**Which strain along [1-100] under uniaxial stress gives ZnSiN2 (P3m1) the transverse strain we want?**

I want the transverse strain of ZnSiN2 (P3m1) to come to 0.44 %, within 0.04 %, and I search for the strain along [1-100] under uniaxial stress that achieves this with PBEsol calculations in VASP. Runs are available at -1.6, -0.8, +0.8 and +1.6 % and at no other setting.

The first calculation is at +1.6 %. It gives -0.39 %.

With the value too low, I look at what we know: a crystal that is stretched in one direction usually shrinks across it. This points me to -0.8 %, and that run gives 0.20 %.

According to a linear estimate from the last two runs, about -1.78 % should hit the target. The nearest available choice is -1.6 %. It yields 0.41 %.

That is close enough to 0.44 %, and the search ends.